The minimum direct gap of MgBe3O4 (I-42m) should come to 6.76 eV, within 0.01 eV. The question is which biaxial strain in the (100) plane achieves this. Runs with r2SCAN in the unnamed plane-wave code are used to find out. Settings are fixed in advance. They are -1.5, -1, -0.5 and 0 %, and runs are possible at these only.

The opening run uses 0 %. It yields 6.70 eV. The first run used the setting at one end of the range. Its value was too low. Only settings on one side remain. The next run uses -1 %. It gives 6.76 eV. The target is met. The search ends here, after two runs.